The task is to find the biaxial strain in the (0001) plane at which NbN (WC type) has a mean nearest-neighbour distance of 2.222 Å, within 0.001 Å. I use PBEsol in VASP for the calculations. For this exercise, runs are possible at 0, +0.75, +1.5 and +2.25 % only.

My first run, at 0 %, gives 2.215 Å. With the value too low, I look at what we know: stretching a crystal usually moves its atoms apart. This points me to +1.5 %, and that run gives 2.230 Å. According to a linear estimate from the last two runs, about +0.70 % should hit the target. The nearest available choice is +0.75 %. It yields 2.222 Å. This meets the target of 2.222 Å within the tolerance, and the search stops.